One of 11 crystals with the zinc-blende structure is to be identified whose volume per atom comes to 38.0 Å³, within 0.7 Å³. The candidates are calculated in turn with LAK in VASP. The table below gives the known mean atomic mass of every candidate.

| candidate | mean atomic mass (u) |
|---|---|
| MgTe | 75.95 |
| InP | 72.90 |
| CdTe | 120.00 |
| InN | 64.41 |
| SiSn | 73.40 |
| AlSb | 74.37 |
| TiGe | 60.25 |
| CdO | 64.20 |
| ZnTe | 96.49 |
| VN | 32.47 |
| InAs | 94.87 |

For crystals with the zinc-blende structure, previous calculations indicate that the volume per atom is mostly larger where the mean atomic mass is higher. The candidates are selected on this basis.

1. Starting with AlSb, one obtains 30.8 Å³.
2. Too low a result calls for a higher mean atomic mass. The candidate InAs, at 94.87 u, gives 30.0 Å³.
3. Against the expected tendency, InAs lies further from the target than the previous candidate. The mean atomic mass is thus not the only factor, and the search goes on. Since the value is too low, the search moves to a higher mean atomic mass and takes CdTe (120.00 u), which yields 37.5 Å³.

With this result the search among the crystals is complete, after three runs.